## The density of NbN (WC type) as a function of biaxial strain in the (0001) plane

To pin down the biaxial strain in the (0001) plane at which NbN (WC type) had a density of 9.005 g/cm³, within 0.030 g/cm³, a series of PBEsol runs was made in GPAW. Only a fixed set of settings was available for the simulations: -4.5, -3, -1.5 and 0 %.

The first run, at 0 %, gave 8.380 g/cm³.

The value so far was too low. Since stretching a crystal usually lowers its density, the next run used −1.5 %, which gave 8.588 g/cm³.

Drawing a straight line through the two latest results suggested about −4.5 %. The nearest setting, −4.5 %, gave 9.017 g/cm³.

This matched 9.005 g/cm³ closely enough, and the search was complete.